Target: band gap of 0.50 eV for Ga2BP3 (Imm2), within 0.02 eV. Setting to vary: pressure. Calculations with PBEsol in VASP 6.6.1. The available settings are 0, 5, 10 and 20 GPa. Nothing in between can be run.

First calculation at 0 GPa gives 0.67 eV. The value from the first run was too high. That run was already at an end of the available settings. So the search moves to the one side left. Next is 5 GPa, with 0.59 eV. From a straight line through the last two results: about 10.6 GPa. Nearest setting, 10 GPa, gives 0.51 eV. This meets the target of 0.50 eV. Done after three runs.